## PbO2 (Pbcn): mean nearest-neighbour distance against thickness of a film with (010) faces

At which thickness of a film with (010) faces does the mean nearest-neighbour distance of PbO2 (Pbcn) reach 2.157 Å, within 0.001 Å? Calculations with MACE-MPA-0 in MACE answer this. Runs are possible only at 5.9, 8.9, 11.9 and 14.8 Å.

A run at 8.9 Å comes first. It gives 2.148 Å. The value is below the target. The direction is not yet known, so a second run follows at 11.9 Å. It gives 2.157 Å. This is close enough to the target of 2.157 Å. The search is complete.